The target is an ionisation energy of 5.141 eV, within 0.100 eV, and the candidates are 9 films that contain titanium. Calculations with TPSS in VASP are run for one of them at a time. Before these calculations, the structures had been relaxed with a different method, PBEsol. Before choosing, we list the band gap of each candidate, which earlier calculations have already provided.

```
candidate,crystal structure,film,band gap (eV)
Ti2SO3(001),–,"9 Å, S at the surface",2.083
Ti2SeO3(001),–,"9 Å, Se at the surface",1.739
HfTiTeO3(001),–,"7 Å, Te at the surface",0.557
ZrTiO4(100),Pmma,7.8 Å,2.522
TiSiN2O(010),Cc,5.8 Å,2.044
TiGeO4(001),P2_1/c,7.4 Å,2.053
TiO2(101),I4_1/amd,10.5 Å,2.611
Sr2TiO4(001),I4/mmm,18.8 Å,2.123
HfTiO4(100),Pmn2_1,3.9 Å,4.445
```

We are guided by earlier results for films that contain titanium, in which those with a larger band gap mostly show a higher ionisation energy. For TiO2(101), the first candidate, the ionisation energy is 7.522 eV. Too high. The next candidate, HfTiTeO3(001), has a smaller band gap of 0.557 eV and gives 5.146 eV. The search is complete after two runs, since this crystal meets the requirement.